**Finding the biaxial strain in the (001) plane that gives CdHgTeSe (Pmm2) a target mean nearest-neighbour distance**

We want to find the biaxial strain in the (001) plane at which CdHgTeSe (Pmm2) has a mean nearest-neighbour distance of 2.739 Å, give or take 0.001 Å. The runs use PET-OMat-S in UPET 0.3.1. The settings available for a run are -3, -2, -1 and 0 %, and nothing in between.

To begin, we calculate at 0 %. The result is 2.757 Å. The result so far is too high. Since stretching a crystal usually moves its atoms apart, the next run moves to −1 %, which gives 2.751 Å. From the last two runs, a linear estimate lands at about −3.0 %. The closest setting we have is −3 %. There the value is 2.739 Å. Since the value is within the tolerance, the workflow stops at this point.